The aim was to find the biaxial strain in the (0001) plane at which the strain normal to the plane of Zr5Sn3Se (P6_3/mcm) reached 0.5 %, within 0.1 %. Calculations with PBEsol in VASP were used. Runs were possible only at -1.6, -0.8, +0.8 and +1.6 %.

At +0.8 %, the first run gave −0.5 %. It is known that a crystal that is stretched in a plane usually gets thinner across it. Because the current value was too low, −1.6 % was chosen next. It gave 1.1 %. The last two results, joined by a straight line, pointed to about −0.70 %. The nearest setting was −0.8 %, which gave 0.5 %. The result fell inside the tolerance, so no further runs were made. The search took three runs.